## Tuning the ionisation energy of Al2PN (P3m1) by thickness of a film with (11-20) faces

At what thickness of a film with (11-20) faces is the ionisation energy of Al2PN (P3m1) equal to 5.35 eV, within 0.02 eV? We answer with PBEsol runs in Quantum ESPRESSO. A separate method, PBE, was used to relax the structures first. The search is restricted to 5.2, 7, 8.7 and 10.5 Å, since no other settings can be run.

Run 1, at 5.2 Å, gives 5.41 eV. Since the first run sat at the end of the range and came out too high, the search can move in one direction only. Step: 8.7 Å, giving 5.08 eV.

The target lies between the results at 5.2 Å and 8.7 Å, so 7 Å, between the two, comes next. It gives 5.34 eV. This lies within the tolerance, so the search ends after three runs.

For reference, all runs of this exercise are tabulated below in the order performed.

```json
[
  {"thickness (Å)": 5.2, "ionisation energy (eV)": 5.41},
  {"thickness (Å)": 8.7, "ionisation energy (eV)": 5.08},
  {"thickness (Å)": 7, "ionisation energy (eV)": 5.34}
]
```